**Setting the product of resistivity and mean free path of TiSb2 (I4/mcm) by varying the biaxial strain in the (001) plane**

The task is to find the biaxial strain in the (001) plane at which TiSb2 (I4/mcm) has a product of resistivity and mean free path of 66.1 ×10⁻¹⁶ Ω m², to within 0.2 ×10⁻¹⁶ Ω m². Each run uses PBEsol in the unnamed plane-wave code. Runs can only be done at 0, +0.5, +1 and +1.5 %. Nothing in between is available.

The first run, at +0.5 %, gives 68.5 ×10⁻¹⁶ Ω m².

The value is above the target. To find the direction, a second run is made at 0 %, giving 69.1 ×10⁻¹⁶ Ω m².

The value moved away from the target. Turning to the other side, at +1.5 %, gives 66.1 ×10⁻¹⁶ Ω m².

The target of 66.1 ×10⁻¹⁶ Ω m² is met within the tolerance, and the search finishes after three runs.